### Which share of Br replaced by Cl gives CsPbBr3 (cubic perovskite) the wanted band gap

For CsPbBr3 (cubic perovskite), the share of Br replaced by Cl is varied until the band gap comes within 0.010 eV of 1.562 eV. All runs use PBEsol in GPAW with local orbitals. Before these calculations, each structure had been relaxed with r2SCAN. Only 0, 33.3, 66.7 and 100 % can be used as settings.

First run: 1.594 eV at 66.7 %. This is too high. One run does not show which way to go, so a second run is made at 0 %. It gives 1.526 eV.

A straight line through the last two runs reaches the target at about 35 %. The nearest available setting is 33.3 %. It gives 1.557 eV. This lies close enough to the target of 1.562 eV. The search stops after three runs.

Runs, in the order performed:

```
share replaced (%)  band gap (eV)
66.7                        1.594
0                           1.526
33.3                        1.557
```